On the share of F replaced by Cl required for a given electronic permittivity of BaF2 (Pnma)

For BaF2 (Pnma), the share of F replaced by Cl is sought at which the electronic permittivity comes to 3.18, within 0.03. Each run is a calculation with PBEsol in the unnamed code. The set of settings at which calculations were possible is limited to 0, 37.5, 62.5, 75 and 100 %.

At 62.5 %, the initial run yields 3.09.

The value lies below the target. To establish the direction in which to proceed, a second run is made at 75 %, with the result 3.26.

Between the adjacent settings 62.5 % and 75 % the result passes the target of 3.18, but neither lies within the tolerance. The nearest result is that of 75 %, namely 3.26. By linear interpolation, the target would be reached at about 69 %.